Dependence of the mean nearest-neighbour distance of Zr3HfO8 (Pm) on biaxial strain in the (001) plane

Calculations with PBEsol, performed in VASP, were used to establish at which biaxial strain in the (001) plane the mean nearest-neighbour distance of Zr3HfO8 (Pm) came to 2.080 Å within a tolerance of 0.001 Å. No settings other than -2.4, -1.2, 0, +1.2 and +2.4 % could be used for the runs.

At 0 %, the initial calculation yielded 2.084 Å. This was higher than the target. A single result did not show in which direction to move, so the calculation was repeated at -1.2 %, which gave 2.088 Å. A linear estimate from the last two runs placed the target near +1.2 %. The run was made at the closest available setting, +1.2 %, and gave 2.080 Å. The value was within the tolerance, so the search concluded after three runs.